Here we search for the biaxial strain in the (010) plane at which the volume per atom of Ge2Sb2Se5 (Cm) equals 24.8 Å³ to within 0.1 Å³, using PBEsol in VASP. The settings we can compute are limited to -0.8, 0, +0.8 and +1.6 %.

Our first run is at 0 % and gives 25.2 Å³.

The value so far is too high. Since stretching a crystal usually gives it more volume, the next setting to try is −0.8 %, which gave 24.8 Å³.

This meets the target of 24.8 Å³ within the tolerance, so no further runs are needed.